Using the unnamed code with r2SCAN, the workflow calculates the minimum direct gap of 9 crystals of two elements one by one until it finds a value of 1.60 eV, within 0.10 eV.

The following table gives the formation energy of the candidates, taken from calculations made earlier.

| candidate | structure | formation energy (eV/atom) |
|---|---|---|
| BP | zinc blende | -0.49 |
| SnO2 | C222_1 | -1.39 |
| Cu2S | Pn-3m | -0.14 |
| Si11C | R3 | 0.10 |
| ZnS | P3m1 | -1.00 |
| GeTe | rock salt | 0.00 |
| SrO2 | I4/mmm | -2.09 |
| SnO2 | P3_221 | -1.45 |
| ZrO2 | rutile | -3.69 |

For crystals of two elements, a higher formation energy has mostly been found together with a smaller minimum direct gap in earlier results. The search uses this to decide which candidate to calculate next. The search starts with BP, and the calculation gives 3.60 eV. This is too high, so the next candidate should have a higher formation energy. The choice is Si11C, whose formation energy is 0.10 eV/atom, and it gives 0.91 eV. The linear estimate from the last two results is a formation energy of about -0.05 eV/atom. Among those left, GeTe lies closest (0.00 eV/atom) and gives 0.18 eV. Against the rule of thumb, the result for GeTe lies further from the target than before, so the formation energy does not account for everything. The search proceeds. Since the result lies below the target, a crystal with a lower formation energy is taken next: Cu2S, at -0.14 eV/atom, which gives 1.66 eV. The result matches the target of 1.60 eV within the tolerance, so the search stops with this crystal.